**Finding the strain along [100] under uniaxial stress that gives Al2CuAg (P4mm) the wanted uniaxial stress**

For Al2CuAg (P4mm), we search for the strain along [100] under uniaxial stress that gives a uniaxial stress of −3.7 GPa, within 0.3 GPa. Each run uses PET-OMat-S in UPET 0.3.1. Only -3, -1.5, +1.5 and +3 % are available as settings for the runs.

Starting at −1.5 %, we obtain −1.5 GPa. The current value is too high. Physics tells us that more stretching needs more tensile stress. On that basis we pick −3 % next and get −3.5 GPa. This meets the target of −3.7 GPa within the tolerance, which ends the search after two runs.